# Dependence of the in-plane stress of MgZn3Se3S (Pm) on biaxial strain in the (001) plane

Aim: to find the biaxial strain in the (001) plane at which the in-plane stress of MgZn3Se3S (Pm) reaches -1.071 GPa, within 0.200 GPa. Method: r2SCAN calculations in VASP. No setting other than -2, -1, +1 and +2 % can be used in the runs.

Starting at -2 %, the calculation yields -1.558 GPa.
The current result is too low. It is known that more stretching needs more tensile stress, so the search moves to -1 %, where the value is -0.749 GPa.
Settings -2 % and -1 % are neighbours, and the target of -1.071 GPa lies between their results. Neither result is acceptable. The closest is that for -1 %, namely -0.749 GPa, and linear interpolation between the two suggests the target would be met at about -1.4 %.